### Finding the pressure that gives CsCdCl3 (cubic perovskite) a chosen minimum direct gap

At what pressure does the minimum direct gap of CsCdCl3 (cubic perovskite) come to 4.198 eV, give or take 0.009 eV? This search answers the question with PBE0 calculations run in PySCF. Before these calculations, all structures were relaxed with a different method, r2SCAN. Runs are available at 0, 0.5, 1 and 1.5 GPa and at no other settings.

Starting at 0 GPa, we get a result of 4.074 eV. With the starting setting at the edge of what is available and its result below the target, the search can only proceed in one direction. It moves to 0.5 GPa, where the calculation returns 4.138 eV. A straight line through the last two runs reaches the target at about 0.97 GPa. The nearest available setting is 1 GPa, which gives 4.199 eV. With this result inside the tolerance, we stop after three runs.